For Al2Ga2InN5 (Cm), the strain along [001] under uniaxial stress giving a band gap of 1.45 eV (within 0.01 eV) is determined by PBEsol calculations in Quantum ESPRESSO. Only the settings 0, +0.8, +1.6 and +2.4 % are accessible to the calculations.

A first run at 0 % gives 1.57 eV. With the value of the first run too high at the extreme setting, the search can proceed in one direction only. It continues with +1.6 %, giving 1.50 eV.

A linear estimate from the last two runs gives about +2.74 %. The closest setting available is +2.4 %, which yields 1.46 eV. The result meets the target of 1.45 eV within tolerance, so the search stops here, after three runs.